## Finding the biaxial strain in the (010) plane that gives ZrTi2NbSi6Ge2 (C222) the wanted strain normal to the plane

We look for the biaxial strain in the (010) plane at which ZrTi2NbSi6Ge2 (C222) has a strain normal to the plane of 0.71 %, within 0.06 %, and run PBEsol calculations in VASP to find it. We pick the answer from -1.6, -0.8, +0.8 and +1.6 %, because those are the only settings we can run.

At +0.8 %, the first calculation yields -0.30 %. The current value is too low. Physics tells us that a crystal that is stretched in a plane usually gets thinner across it. On that basis we pick -0.8 % next and get 0.34 %. Fitting a straight line to the last two runs puts the target near -1.73 %. We take -1.6 %, the closest setting, which yields 0.68 %. This lies within the tolerance, so the search stops here after three runs.